Finding the strain along [100] under uniaxial stress that gives Ga5Sb4As (Imm2) a set density

The density of Ga5Sb4As (Imm2) depends on the strain along [100] under uniaxial stress. We look for the setting that gives 5.250 g/cm³, within 0.004 g/cm³. Each run uses PBE in GPAW. We can run the calculation only at -1.5, -0.75, 0, +0.75 and +1.5 %.

We begin with −1.5 %. This gives 5.313 g/cm³. Physics points the way here: stretching a crystal usually lowers its density. With the value too high, we pick 0 %. The result is 5.269 g/cm³.

Fit a straight line to the last two points. It predicts the target at about +0.65 %. At +0.75 %, the nearest setting, we obtain 5.250 g/cm³. The result is within the tolerance, so no further run is needed.

The table below gives the runs in the sequence they were made.

```json
[
  {"strain (%)": -1.5, "density (g/cm³)": 5.313},
  {"strain (%)": 0, "density (g/cm³)": 5.269},
  {"strain (%)": 0.75, "density (g/cm³)": 5.250}
]
```